At which biaxial strain in the (10-10) plane does the density of Mg6SeS5 (P3m1) come to 2.274 g/cm³, within 0.005 g/cm³? This question is addressed by SevenNet-0 calculations performed with SevenNet. The settings considered here are limited to -2, -1, 0, +1 and +2 %.

An initial run at 0 % yields 2.247 g/cm³. The result to date is too low. It is established that stretching a crystal usually lowers its density, so the search continues with -1 %, for which a value of 2.271 g/cm³ is obtained. The result agrees with 2.274 g/cm³ to within the tolerance, so the search ends here, after two runs in total.